I wanted to know at which biaxial strain in the (0001) plane the volume per atom of C (P6_3/mmc) reaches 8.918 Å³, within 0.010 Å³. I answered this with calculations using rev-vdW-DF2 in Quantum ESPRESSO. Calculations are possible at 0, +0.5, +1 and +1.5 % only, and at no other setting.

My first run was at +0.5 %, and the result is 8.828 Å³. The current value is too low. From physics, stretching a crystal usually gives it more volume. The next setting is therefore +1 %, and there the value is 8.925 Å³. That result lies close enough to the target of 8.918 Å³, and the search stops after two runs. An interpolation between the runs gives about +0.964 % for exactly 8.918 Å³.